Among 10 crystals of four elements, one with a Young's modulus of 131 GPa within 7 GPa is sought. Candidates are calculated one after another using PET-OMat-S in UPET.

Each candidate's volume per atom has been determined in earlier calculations. The values are as follows.

| candidate | volume per atom (Å³) |
|---|---|
| GeSn4PbTe6 (C2/m) | 32.4 |
| GdMgHgPt (F-43m) | 21.5 |
| Al4NiCu2Ru (Pmmm) | 13.0 |
| ZnCd2HgS4 (P3m1) | 24.9 |
| CoNi3Cu8Ag4 (P3m1) | 13.2 |
| AlGa3In2N6 (Pm) | 13.0 |
| HfSi4GeN8 (I-4) | 11.0 |
| AlFe2Co4Ge (P4/nmm) | 11.7 |
| HfTi2MoO8 (P2) | 12.8 |
| TaNbWC3 (I4mm) | 11.1 |

The choice of candidates rests on a trend seen in earlier results for crystals of four elements, where a larger volume per atom mostly comes with a lower Young's modulus.

1. Calculated first, AlGa3In2N6 has a Young's modulus of 213 GPa.
2. Since the result is too high, GdMgHgPt is chosen next for its larger volume per atom (21.5 Å³). Its calculation yields 13 GPa.
3. As the result falls short of the target, the next candidate has a smaller volume per atom. This is CoNi3Cu8Ag4, at 13.2 Å³, which gives 127 GPa.

The result matches the target of 131 GPa within the tolerance, so this is the crystal that was looked for.